The task here is to find the pressure at which Sc3GaN4 (Pmm2) has a minimum direct gap of 1.314 eV, allowing 0.010 eV either way. The calculations use PBEsol in Quantum ESPRESSO. Before these calculations, I relaxed the crystal structures with PBE. The settings at which I am able to carry out runs are 0, 2, 4 and 8 GPa.

I start with a run at 0 GPa and obtain 1.258 eV. The first run sat at one end of the available settings and fell short. That leaves me settings on one side only. The next is 4 GPa, and it gives 1.369 eV.

If I draw a straight line through the last two results, it meets the target near 2.0 GPa. I run the closest available setting, 2 GPa, and obtain 1.314 eV. That meets the tolerance, and the search is complete.